The band gap of MgZnO2 (P-4m2) as a function of pressure

The question is at which pressure the band gap of MgZnO2 (P-4m2) reaches 1.880 eV, within 0.020 eV. Calculations with LDA in CP2K answer it. Calculations are available only at 0, 5, 10 and 15 GPa, so the answer must be chosen from these settings.

The first run, at 0 GPa, gives 1.830 eV.

The value from the first run, made at a limiting setting, falls below the target. The search therefore continues on the only side left, where 10 GPa gives 2.068 eV.

The target lies between the results at 0 GPa and 10 GPa, so the next run is at 5 GPa, between them. It gives 1.948 eV.

Neither 0 GPa nor 5 GPa reaches 1.880 eV within the tolerance, although their results enclose it and the two settings are neighbours. The better of them is 0 GPa, giving 1.830 eV. A straight line between their results meets the target at about 2.1 GPa.